### Finding the pressure that gives ScNi2 (cubic Laves) a chosen maximum zone-centre phonon frequency without LO shift

The question is this. At which pressure does the maximum zone-centre phonon frequency without LO shift of ScNi2 (cubic Laves) reach 343.97 cm⁻¹, within 2.00 cm⁻¹? We answer it with calculations using PET-MAD-S 1.6 in UPET 0.3.1. Only a fixed set of settings can be run: 0, 2.5, 5 and 10 GPa.

At 0 GPa, the starting point, the value comes out as 330.63 cm⁻¹.

The opening run, at one extreme of the settings, fell short of the target. Because of this, only settings on one side are left. We try 2.5 GPa next and obtain 342.91 cm⁻¹.

This meets the target of 343.97 cm⁻¹ within the tolerance. The search took two runs.